To find the strain along [0001] under uniaxial stress that brings the volume per atom of Ti4NbN5 (R-3m) to 9.66 Å³ within 0.01 Å³, runs with r2SCAN in the unnamed code are made at several settings. Runs could be performed at -1.6, -0.8, 0, +0.8 and +1.6 % and at no other settings.

At 0 %, the first run yields 9.73 Å³. Here the value was too high, and stretching a crystal usually gives it more volume. The next setting chosen on that basis was -1.6 %, giving 9.67 Å³. Since this is within the tolerance of the target value, the search was complete after two runs.